**Finding the pressure that gives ZnCd2S3 (Imm2) a chosen lattice parameter c**

In this part I wanted to find out at which pressure the lattice parameter c of ZnCd2S3 (Imm2) reaches 5.749 Å, within 0.007 Å. To answer this I ran calculations with PBE in the unnamed plane-wave code. Runs were possible only at 0, 1.5, 3 and 6 GPa, so I had to choose from these values.

The first calculation was at 0 GPa, and the result was 5.789 Å.

The value so far was too high. Since pressure usually shortens the lattice parameters, I moved to 3 GPa, which gave 5.707 Å.

Using the last two runs for a linear estimate, I expected the target at roughly 1.5 GPa. At 1.5 GPa, the closest setting I had, the result was 5.745 Å.

Because this result is within the tolerance of the target, I did not need any further runs.